### H10C14SNO (P2_1/c): adjusting pressure to obtain a required minimum direct gap

The minimum direct gap of H10C14SNO (P2_1/c) is to be brought to 1.367 eV, within 0.004 eV, by adjusting the pressure. All runs use r2SCAN+D3(BJ) in the unnamed plane-wave code. Only the settings 0, 0.5, 1, 1.5 and 2 GPa are accessible to the calculations.

The run at 0 GPa returns 1.451 eV. An extreme setting was used for the first run, and the resulting value exceeded the target. The remaining settings all lie on one side of it. Of these, 1 GPa came next and gave 1.410 eV.

A linear estimate from the last two results places the target near 2.05 GPa. At 2 GPa, the closest setting available, the value is 1.366 eV. The value is sufficiently close to the target of 1.367 eV, and the search is complete after three runs.